The search is for a crystal among 12 crystals that contain molybdenum whose formation energy is -0.1494 eV/atom within 0.0300 eV/atom. Calculations with PET-MAD-S 1.6 in UPET are done for one candidate at a time.

The following table lists the previously calculated mean nearest-neighbour distance of each candidate.

```
candidate	mean nearest-neighbour distance (Å)
Ta4WMoC2N4 (Cm)	2.07
Ir3Mo (Cu3Au type)	2.74
TiMoN2 (Imm2)	2.15
TiNbAl5Mo (P4/mmm)	2.75
NbMo3 (Immm)	2.74
W2MoSi3Ge3 (Cm)	2.60
Zr3Mo3Bi2 (R32)	2.77
WMo6 (Fmmm)	2.74
Nb2Mo3 (I4/mmm)	2.76
NbWMo (P-3m1)	2.76
WMoSi4 (C2/m)	2.58
Nb3Mo3C2N4 (P-3m1)	2.20
```

Among crystals that contain molybdenum, mean nearest-neighbour distance and formation energy mostly rise together according to earlier results. This trend was used to pick the next candidate.

Starting with Nb2Mo3, a value of -0.0468 eV/atom is found. Too high a value is obtained, so the search moves to a smaller mean nearest-neighbour distance. NbMo3, at 2.74 Å, gives -0.0630 eV/atom. As the result is above the target, W2MoSi3Ge3 was chosen next for its smaller mean nearest-neighbour distance (2.60 Å). This gives -0.1296 eV/atom. The result lies within tolerance, so this is the crystal being searched for.